Which of 10 crystals of space group Imm2 that contain sulfur has a band gap of 4.4 eV, within 0.1 eV? To find out, we calculate the band gap of one candidate after another with PBE0@PBE in GPAW. The geometries were taken from an earlier relaxation with r2SCAN.

The mean atomic mass of each candidate is already known and is listed in the following table.

| candidate | mean atomic mass (u) |
|---|---|
| MgCd2Te2S | 89 |
| Cd2HgSeS2 | 95 |
| Cd2HgTe2S | 119 |
| BeCd2SeS2 | 63 |
| MgCd2S3 | 58 |
| Zn5SeS4 | 53 |
| MgCd2SeS2 | 65 |
| Zn4CdSe4S | 72 |
| ZnCd2SeS2 | 72 |
| Zn2BeSeS2 | 47 |

The choice of candidates is guided by earlier results for crystals of space group Imm2 that contain sulfur, in which a higher mean atomic mass mostly came with a smaller band gap. The search begins with MgCd2Te2S. Its calculated band gap is 2.4 eV. This is too low, so a crystal with a lower mean atomic mass is next: Zn2BeSeS2, whose mean atomic mass is 47 u. It gives 4.4 eV. Since this is within the tolerance of the target, no further crystals need to be examined.